# Matching a wanted minimum direct gap within a set of crystals of three elements

The task is to find, among 11 crystals of three elements, a crystal with a minimum direct gap of 1.94 eV, within 0.10 eV. We calculate the minimum direct gap for one candidate after another, with rVV10 in Quantum ESPRESSO. We take the crystal structures as relaxed earlier with PBEsol. The table below lists the mean atomic mass of each candidate, which is already known.

\begin{tabular}{lr}
\hline
candidate & mean atomic mass (u) \\
\hline
LiSrH3 (cubic perovskite) & 19.5 \\
AlGa2Sb3 (P3m1) & 88.6 \\
BaTiO3 (Amm2) & 46.6 \\
Sr3ReH7 (P6\_3/mmc) & 41.5 \\
Ge2Pb3Te5 (R-3m) & 140.5 \\
SiGeO4 (P2\_1) & 27.5 \\
LaAlO3 (Imma) & 42.8 \\
Al2InP3 (I-4m2) & 43.6 \\
HfTiO4 (R-3m) & 48.4 \\
Be4Te3Se (P-4m2) & 62.2 \\
Cd2As2O7 (C2/m) & 44.2 \\
\hline
\end{tabular}

For crystals of three elements, earlier results suggest a simple trend: the mean atomic mass and the minimum direct gap tend to move in opposite directions, so a higher mean atomic mass mostly means a smaller minimum direct gap. We let this trend guide the search.

Our starting candidate is LiSrH3. Its minimum direct gap turns out to be 3.01 eV. We are above the target, and a crystal with a higher mean atomic mass comes next: HfTiO4, at 48.4 u. Its result is 1.86 eV. This is close enough to the target, so we have found the crystal in question.